### Searching crystals that contain germanium for a chosen maximum zone-centre phonon frequency without LO shift

Calculations with MACE-MPA-0 in MACE 0.3.16 are used to find which of 12 crystals that contain germanium has a maximum zone-centre phonon frequency without LO shift of 237.7 cm⁻¹. Candidates are taken one by one, and a deviation of up to 30.0 cm⁻¹ is accepted.

The table below gives the mean atomic mass of each candidate, known in advance.

```
candidate	structure	mean atomic mass (u)
Ge2SeS	R-3m	64.07
NiRu2Si2Ge	P4/mmm	64.94
Ge2Bi2Se5	Cm	106.45
GeSn4C3	Amm2	72.94
TiSi2GeO8	P-1	25.39
Mg2GeO4	I-42d	26.46
MgCu2GeSe2S2	C2	55.76
HfSi4Ge2C3	I-4m2	47.21
ZrGe2O6	C222	36.94
Ge5SeS4	Immm	57.04
AlAgGe	half-Heusler	69.16
GeSn9	R3m	114.10
```

Among crystals that contain germanium, a higher mean atomic mass mostly goes with a lower maximum zone-centre phonon frequency without LO shift, according to earlier results. The search uses this as a guide.

The search starts with NiRu2Si2Ge, which gives 318.8 cm⁻¹.

Since the value is too high, AlAgGe is chosen next for its higher mean atomic mass, 69.16 u. It gives 221.1 cm⁻¹.

This crystal is the one that was looked for, and the search ends after two runs.